We seek, among 9 crystals with the rock-salt structure that contain oxygen, a crystal whose maximum zone-centre phonon frequency without LO shift is 217 cm⁻¹ to within 8 cm⁻¹. Each candidate is calculated in turn using r2SCAN in the unnamed plane-wave code.

From earlier calculations, the candidates have the following volume per atom:

```
candidate,volume per atom (Å³)
BaO,21.30
CdO,13.03
SrO,17.17
CaO,13.78
YbO,13.57
ZrO,11.97
VO,9.00
MgO,9.29
TaO,11.11
```

In earlier results for crystals with the rock-salt structure that contain oxygen, crystals with a larger volume per atom mostly have a lower maximum zone-centre phonon frequency without LO shift. This rule, which applies to crystals with the rock-salt structure that contain oxygen, directs the search.

We begin with ZrO and obtain 396 cm⁻¹.

This result is too high. A crystal with a larger volume per atom is tried next. That is SrO, with a volume per atom of 17.17 Å³. It gives 214 cm⁻¹.

The result meets the target of 217 cm⁻¹, so this is the crystal that was looked for.